Computational search for a given mean nearest-neighbour distance in crystals that contain tellurium

From a set of 9 crystals that contain tellurium, a crystal with a mean nearest-neighbour distance of 2.652 Å, within 0.020 Å, is to be found by successive PBEsol calculations with VASP. For every candidate, the mean atomic mass is already available and is listed below.

```
candidate    structure  mean atomic mass (u)
Hg6TeSe4S         P3m1                   140
NaBiTe2       I4_1/amd                   122
Zn4TeSe2S           Pm                    72
NbTe         NiAs type                   110
Cs2HgTe2          Pbam                   144
MnNiTe2          P-3m1                    92
Cd3Te2Se          Immm                   112
AgInTe2           P3m1                   119
Sb2As2Te3S3         Cm                    87
```

Among crystals that contain tellurium, a larger mean nearest-neighbour distance has mostly been found together with a higher mean atomic mass in earlier work. The selection is guided accordingly.

1. A value of 2.765 Å is obtained for NbTe, the first candidate.
2. The value exceeds the target, so a candidate with a lower mean atomic mass is chosen. For MnNiTe2 (92 u), 2.667 Å is obtained.

This crystal is therefore the one sought, and the search was ended after two runs.